My question here is simple: what pressure brings the minimum direct gap of SnS2 (P6_3mc) to 2.28 eV, give or take 0.02 eV? To find out, I ran DD-RSH-CAM calculations in VASP. I used crystal structures that had already been relaxed with r2SCAN+D3(BJ). Only the following settings could be computed: 0, 2, 4, 6 and 8 GPa.

My first run, at 0 GPa, gives 2.65 eV. At the edge of the available range, the first setting gives a value above the target. The search is thus restricted to one side. Setting 2 GPa is tried next and yields 2.47 eV. The linear estimate from the last two runs is about 4.1 GPa. The nearest setting I can use is 4 GPa, which gives 2.37 eV. Fitting a straight line to the last two runs points to about 5.8 GPa. The nearest setting, 6 GPa, gives 2.28 eV. That is close enough to the target of 2.28 eV, so the search ends after four runs.